Using SevenNet-0 in SevenNet, I search for the biaxial strain in the (0001) plane that gives InAlN2 (P3m1) a strain normal to the plane of 0.8 %, with a tolerance of 0.1 %. In this workflow I am limited to the settings -1.5, -0.75, +0.75 and +1.5 %.

I start at -0.75 %, which gives 0.4 %. The value so far is too low. Since a crystal that is stretched in a plane usually gets thinner across it, I moved to -1.5 %, which gave 0.9 %.

With that, the target is met and no further runs are needed. Between the runs, the value would pass exactly 0.8 % near -1.350 %.